Search among crystals of space group R3m for a given effective electron mass

The task is to find, among 15 crystals of space group R3m, one with an effective electron mass of 0.22 mₑ within 0.03 mₑ. Candidates are calculated one by one with r2SCAN+rVV10 in VASP 6.6.1. The crystal structures were relaxed with PBE+D3(BJ) beforehand.

From earlier calculations, the candidates have the following values of minimum direct gap:

```
candidate   minimum direct gap (eV)
ScInTeSe2                      1.55
WMoS4                          1.68
InBi2SbSe6                     0.46
YSb3Te6                        0.36
ScAsTeSe2                      0.88
As4Te3S3                       0.35
ScBiTeSe2                      1.27
Sb2TeSeS                       0.63
MoS2                           1.89
BiSb3S6                        0.42
SiPbP2                         1.31
Hf2BrN2Cl                      2.81
WS2                            2.06
GeSnP2                         1.24
TaVMo2O11                      1.55
```

For crystals of space group R3m, earlier results link a larger minimum direct gap to a larger effective electron mass in most cases. The choice of the next candidate follows this trend.

Starting with Hf2BrN2Cl, the result is 0.90 mₑ.

Too high, so the search moves to a smaller minimum direct gap. The choice is GeSnP2, with 1.24 eV, which gives 0.31 mₑ.

A straight line through the last two results puts the target at a minimum direct gap of about 1.00 eV. Of the crystals left, ScAsTeSe2 comes nearest (0.88 eV) and gives 1.01 mₑ.

The result for ScAsTeSe2 moved away from the target, against the rule of thumb, so the minimum direct gap is not all that counts. Since the value lies above the target, YSb3Te6 is chosen next for its smaller minimum direct gap of 0.36 eV. It yields 0.31 mₑ.

The result is too high. A crystal with a smaller minimum direct gap follows, As4Te3S3 at 0.35 eV, and gives 0.22 mₑ.

This crystal meets the target of 0.22 mₑ within the tolerance and is the one that was looked for.